Tuning the strain normal to the plane of WMo2Si6 (C222) by biaxial strain in the (010) plane

For WMo2Si6 (C222), the strain normal to the plane should reach -1.893 %, give or take 0.200 %. The setting varied is the biaxial strain in the (010) plane, and each run uses SevenNet-0 in SevenNet 0.13.0. Runs are available only at the following settings: -1.5, -0.75, +0.75 and +1.5 %.

The search starts at -0.75 %, which gives 1.003 %.

At this point the value is too high. We know that a crystal that is stretched in a plane usually gets thinner across it. Following that, the next choice is +1.5 %, and the result is -1.899 %. That falls within the tolerance, which completes the search in two runs.